## Finding the share of Ba replaced by Sr that gives Ba2HgBi2 (Ibam) a set density

Task: find the share of Ba replaced by Sr at which the density of Ba2HgBi2 (Ibam) reaches 7.590 g/cm³ within 0.005 g/cm³, using PBEsol calculations in VASP 6.6.1. The calculations can be run at 0, 25, 50, 75 and 100 % and at no other setting.

The first run, at 75 %, gives 7.608 g/cm³. Too high, so a probe at 50 % follows and gives 7.631 g/cm³.

A straight line through the last two runs reaches the target near 95 %. The nearest available setting, 100 %, gives 7.590 g/cm³. This is within the tolerance of the target, so the search ends.